Which of the crystals of two elements has the wanted shear modulus?

The goal here is to find, among 10 crystals of two elements, a crystal with a shear modulus of 21.01 GPa, within 2.00 GPa. Each candidate is calculated separately with SevenNet-0 in SevenNet. We start from the volume per atom of each candidate, which earlier calculations have already provided:

```
candidate  structure  volume per atom (Å³)
LaZn       CsCl type                 26.56
Zn3Al       P6_3/mmc                 15.68
SiO2          P3_121                 13.37
CdS         wurtzite                 26.27
Fe3Mo          Fm-3m                 12.31
Si3Sb4          P6_3                 32.65
CaF2        fluorite                 14.01
CoCu            P2/m                 11.38
SnO2        fluorite                 11.36
GeS        rock salt                 20.21
```

In earlier results for crystals of two elements, the volume per atom and the shear modulus mostly move in opposite directions, so a larger volume per atom points to a lower shear modulus. This guides the choice.

The first candidate is CoCu, with a shear modulus of 47.22 GPa.

That is too high. Moving to a larger volume per atom, we take GeS, whose volume per atom is 20.21 Å³. Its result is 26.77 GPa.

The value lies above the target. We therefore choose a crystal with a larger volume per atom, namely CdS (26.27 Å³), which gives 13.51 GPa.

The search ends without finding the crystal. As the rule guiding the search and the results so far suggest, its volume per atom should be between 20.21 Å³ and 26.27 Å³. No candidate that has not yet been tried lies in this interval. Of the crystals computed, GeS gave the closest value, 26.77 GPa.